Task: find the share of Bi replaced by As at which BaMg2Bi2 (P-3m1) has a lattice parameter a of 8.064 Å, within 0.030 Å. The runs use PBEsol in VASP. We can run the calculation at 0, 25, 50, 75 and 100 % only.

The calculation at 100 % comes first. It gives 7.728 Å. Run one used an end setting and came out too low. That leaves settings on one side only. Next is 50 %, which gives 8.081 Å. The value lies within the tolerance, so we stop.